# Tuning the mean nearest-neighbour distance of TiRu (CsCl type) by strain along [001] under uniaxial stress

At what strain along [001] under uniaxial stress does the mean nearest-neighbour distance of TiRu (CsCl type) come to 2.672 Å, within 0.001 Å? Calculations with PBE in VASP will settle this. We should keep in mind that runs can only be made at the following settings: 0, +1, +2 and +3 %.

The first run, at 0 %, gives 2.667 Å.

The value so far is too low. Since stretching a crystal usually moves its atoms apart, the next setting should lie on the side this indicates, and so we take +1 %, which gives 2.672 Å.

With this the target of 2.672 Å is reached within the tolerance, and the search ends after two runs.